For HfSeS (single layer), we need the biaxial strain in its plane at which its band gap comes to 0.754 eV within 0.010 eV. We find it with PBEsol runs in FLEUR MaX-R8.1. Any run has to use one of -1, -0.5, 0, +0.5 and +1 %.

Starting at -1 %, the calculation yields 0.481 eV.
Since the opening run used a limiting setting and its value was too low, only one side is left to try. Running -0.5 % next gives 0.553 eV.
From a straight line through the two latest results, the target should lie near +0.90 %. The closest setting, +1 %, gives 0.760 eV.
Since this falls within the tolerance, no further run is needed.